**Which of the crystals that contain calcium reaches the wanted bulk modulus?**

Among 12 crystals that contain calcium, we look for a bulk modulus of 31.8 GPa, within 4.0 GPa. One candidate at a time, MACE-MPA-0 calculations in MACE give the bulk modulus.

Earlier calculations give the volume per atom for every candidate, as the following table shows.

```
candidate     structure  volume per atom (Å³)
CaZn6O7            Imm2                 13.09
CsCaI2Cl         P4/mmm                 43.01
CaNbAsO6           P312                 13.00
Ca2NbAlO6        P4/mmm                 11.99
CaLa2HfZn4         R-3m                 23.70
Ba3CaSb2O        P4/mmm                 42.42
CaCu2PbSe4          I-4                 27.58
CsRbCa2Y2Te6       C2/m                 40.71
RbCa4AsO3         P-6m2                 24.96
CaHfO2              R3m                 16.79
CaTiTeO2           P3m1                 16.60
CaNi2Se4         spinel                 22.64
```

Earlier results for crystals that contain calcium show that those with a larger volume per atom mostly have a lower bulk modulus. We use this to guide the choice. We start with CaHfO2, which gives 71.1 GPa. The result is too high. Next comes RbCa4AsO3, whose volume per atom is larger at 24.96 Å³, and it yields 32.4 GPa. This is the crystal we look for, and no further candidates are needed.